The question here is which of 10 crystals of two elements reaches a band gap of 2.78 eV, give or take 0.20 eV. We calculated the band gap one candidate at a time, using r2SCAN+D4 in VASP. The known mean atomic mass values of the candidates are these:

| candidate | structure | mean atomic mass (u) |
|---|---|---|
| SiC | zinc blende | 20.05 |
| CdTe | rock salt | 120.00 |
| CaO | rock salt | 28.04 |
| KI | CsCl type | 83.00 |
| ZnS | zinc blende | 48.72 |
| KCl | rock salt | 37.27 |
| GdN | rock salt | 85.63 |
| PbSe | CsCl type | 143.09 |
| CuO | Cccm | 39.77 |
| HgTe | zinc blende | 164.09 |

Our choice was guided by earlier results for crystals of two elements, where those with a higher mean atomic mass mostly have a smaller band gap.

For CaO, our first candidate, we get a band gap of 4.19 eV. The result is too high. ZnS, with a mean atomic mass of 48.72 u, is a candidate with a higher mean atomic mass, and it gives 2.77 eV. This crystal fits the target of 2.78 eV, and the search ends after two runs.